Adjusting the pressure to set the maximum zone-centre phonon frequency without LO shift of Cu3Pt (Cu3Au type)

The question was at which pressure the maximum zone-centre phonon frequency without LO shift of Cu3Pt (Cu3Au type) would reach 242.4 cm⁻¹, within 0.6 cm⁻¹. Calculations with PET-OMAD-S in UPET 0.3.1 were used to answer it. No settings other than 0, 1.5, 3 and 4.5 GPa could be used for the runs.

The search began at 0 GPa, where the value came out at 234.2 cm⁻¹. The opening run sat at the limit of the available settings and fell short of the target. With every remaining setting lying on one side, 3 GPa followed and gave 242.8 cm⁻¹. The result was therefore close enough to the target of 242.4 cm⁻¹, and no further runs were made. Exactly 242.4 cm⁻¹ would have required a setting of about 2.86 GPa, as interpolated between the runs.